We have 9 crystals that contain selenium and want the one with an elastic constant C33 of 40.8 GPa, allowing 1.0 GPa. The elastic constant C33 is calculated with PBE+D3(BJ) in the unnamed plane-wave code for one candidate at a time. For each candidate, the volume per atom is known from earlier calculations, as shown in the table.

```
candidate           volume per atom (Å³)
ScInSe3 (P3m1)                    27.299
Hf3SnSe8 (P-3m1)                  24.839
Zr3HfSe8 (P-3m1)                  24.345
Nb2SeS3 (P3m1)                    19.409
TaWSe3S (P3m1)                    19.935
GaInSeS (R3m)                     25.262
Nb2Mo2TeSe7 (P3m1)                20.968
HfTiSe4 (P-3m1)                   22.376
Ga3InTe2Se2 (P3m1)                28.262
```

Earlier results for crystals that contain selenium show that those with a larger volume per atom mostly have a lower elastic constant C33. We use this to guide the choice.

The first candidate is HfTiSe4, and its elastic constant C33 comes out as 53.2 GPa. The value is too high, so we choose GaInSeS, which has a larger volume per atom of 25.262 Å³. The calculation gives 36.0 GPa. A linear estimate gives a volume per atom of about 24.457 Å³ for the target. The nearest remaining candidate is Zr3HfSe8 (24.345 Å³), which gives 48.8 GPa. The last two results, joined by a straight line, point to a volume per atom of about 24.918 Å³. Among those left, Hf3SnSe8 is closest at 24.839 Å³. It gives 38.4 GPa. The search ends here without a hit. The rule that guided it, combined with what we computed, points to a volume per atom somewhere from 24.345 Å³ to 24.839 Å³. There is no untried candidate in that interval, so we stop. For the record, the closest result was the one for Hf3SnSe8, at 38.4 GPa.